Which of 9 crystals of space group P3m1 that contain phosphorus has a longitudinal speed of sound of 5.116 km/s, within a tolerance of 0.100 km/s? To answer this, the longitudinal speed of sound of individual candidates is calculated in turn with PBEsol in VASP.

Values of the mean nearest-neighbour distance, obtained in earlier calculations, are available for all candidates and are given below.

| candidate | mean nearest-neighbour distance (Å) |
|---|---|
| Al3P2N | 2.131 |
| B3P2N | 1.768 |
| GaIn2AsP2 | 2.491 |
| Ga3P2N | 2.153 |
| Al2InP3 | 2.390 |
| AlIn2AsP2 | 2.490 |
| Ga6As5P | 2.424 |
| ScAlP2 | 2.412 |
| In3P2N | 2.353 |

Among crystals of space group P3m1 that contain phosphorus, a larger mean nearest-neighbour distance has generally been found to accompany a lower longitudinal speed of sound in earlier results. The selection of candidates is guided accordingly.

The calculation for Al2InP3, taken first, gives 6.355 km/s.

Since the result exceeds the target, the next candidate is chosen with a larger mean nearest-neighbour distance. This is GaIn2AsP2, with a mean nearest-neighbour distance of 2.491 Å, and its calculation yields 4.728 km/s.

A straight line through the last two results places the target at a mean nearest-neighbour distance of about 2.467 Å. Of the remaining candidates, AlIn2AsP2 comes nearest, with 2.490 Å, and it gives 5.029 km/s.

The result matches the target of 5.116 km/s within the tolerance, so this crystal is identified as the one sought.